## Finding the biaxial strain in the (0001) plane that gives SiC (P6_3mc) a chosen in-plane stress

I looked for the biaxial strain in the (0001) plane at which the in-plane stress of SiC (P6_3mc) reaches −3.35 GPa, within 0.60 GPa, by calculating it with PBEsol in VASP. Only -1, -0.5, +0.5 and +1 % can be used as settings.

I started at +0.5 %, which gives 2.92 GPa. At this point the result was too high. It is known that more stretching needs more tensile stress, so the next run used −0.5 % and gave −3.05 GPa. That is close enough to the target of −3.35 GPa, and no further runs were needed.